### Biaxial strain in the (0001) plane and the mean nearest-neighbour distance of ZrTiMo4N6 (P-3m1)

The target was a mean nearest-neighbour distance of 2.1624 Å, within 0.0008 Å, for ZrTiMo4N6 (P-3m1), to be reached by choosing the biaxial strain in the (0001) plane. The calculations were done with PET-OMAD-S in UPET. Runs were possible only at 0, +0.75, +1.5 and +2.25 %.

The search began at +0.75 %, which gave 2.1565 Å. The value so far was too low. Since stretching a crystal usually moves its atoms apart, the next run used +2.25 %, which gave 2.1677 Å. From the last two runs, a linear estimate placed the target near +1.54 %. The closest setting that could be used was +1.5 %, where the value was 2.1621 Å. Since this lay within the tolerance, the search was complete.